Goal: find the biaxial strain in the (001) plane at which SnPb2SeS2 (Imm2) has a volume per atom of 26.787 Å³, give or take 0.100 Å³. Method: PBEsol in Quantum ESPRESSO 7.5. The settings we could run are -3, -1.5, 0, +1.5 and +3 %. Nothing in between was computed.

Starting point 0 %, result 25.846 Å³. Stretching a crystal usually gives it more volume. Given that the value is too low, +1.5 % is the sensible next setting, and it gives 26.328 Å³.

A straight line through the last two runs reaches the target at about +2.9 %. The nearest available setting is +3 %, which gives 26.829 Å³. This one is inside the tolerance, and the search ends with three runs.